Calculations with r2SCAN in the unnamed code, done one candidate at a time, are used to find which of 9 crystals of space group I4mm that contain gallium has a basal-plane Drude plasma energy of 6.5 eV within 0.1 eV. Known values of the volume per atom from earlier calculations are collected for all candidates here.

```
candidate	volume per atom (Å³)
BaGa3Pt	21.8
CaZn3Ga	18.7
BaZn3Ga	21.9
BaGa3Cu	21.3
SrZn3Ga	20.1
LaGa3Pt	20.1
LaGa3Rh	19.8
MgGa3Pt	17.7
SrGa3Pt	20.5
```

In earlier results for crystals of space group I4mm that contain gallium, crystals whose volume per atom is larger mostly had a lower basal-plane Drude plasma energy. The search follows this rule within the family. For LaGa3Pt, the first candidate, the calculation gives 4.9 eV. With the result too low, MgGa3Pt is chosen for its smaller volume per atom of 17.7 Å³. It returns 7.0 eV. Joining the two latest results by a straight line points to a volume per atom of roughly 18.3 Å³. CaZn3Ga, with 18.7 Å³, is nearest among those left and yields 6.5 eV. Here the crystal that was looked for is found, and no further candidates are needed.